The target is a minimum direct gap of 1.24 eV for SiSn (zinc blende), with a tolerance of 0.04 eV. The thickness of a hydrogen-capped film with (110) faces is varied, and each setting is calculated with PBE in VASP. Only the values 4.3, 6.4, 8.6 and 10.7 Å can be sampled in the calculations.

A first run at 4.3 Å yields 2.00 eV. Run one used the outermost setting, and the value came out too high. The remaining settings are all on one side. The search moved to 8.6 Å. This run gave 1.26 eV. This meets the target of 1.24 eV within the tolerance. The search ends.